# Screening crystals that contain tin by mean nearest-neighbour distance

Aim: among 13 crystals that contain tin, find one with a mean nearest-neighbour distance of 1.77 Å, within 0.05 Å. Candidates are calculated one by one with PET-OMAD-S in UPET.

The mean atomic mass of each candidate is already known and is listed below.

| candidate | structure | mean atomic mass (u) |
|---|---|---|
| Ge3SnS4 | Cmmm | 58.1 |
| Si3Sn5 | P-43m | 84.7 |
| Si3Sn4C | Pm | 71.4 |
| Ge3SnC4 | R-3m | 48.1 |
| Lu2In3Sn3 | Pmm2 | 131.3 |
| ZnSnSe2 | P4/mmm | 85.5 |
| SnSiO4 | Pmma | 35.1 |
| Ge7Sn5 | P3 | 91.8 |
| Mg2GeSnSe6 | R3 | 71.4 |
| CdSnS2 | P-4m2 | 73.8 |
| Si2Ge4SnPb | I-4 | 84.1 |
| La4AlAgSn2 | C2/m | 116.0 |
| SnPbTeSe | R3m | 133.1 |

Earlier results suggest a rule for crystals that contain tin. Those with a higher mean atomic mass mostly show a larger mean nearest-neighbour distance, and the next candidate is picked accordingly.

For CdSnS2, the first candidate, the mean nearest-neighbour distance is 2.60 Å. Since the value is too high, SnSiO4 is chosen for its lower mean atomic mass of 35.1 u. Its result is 1.71 Å. A straight line through the two latest results meets the target at a mean atomic mass of about 37.7 u. Ge3SnC4 (48.1 u) is the nearest still untried, and it gives 1.80 Å. Target met: Ge3SnC4 gives 1.80 Å. The search took three runs.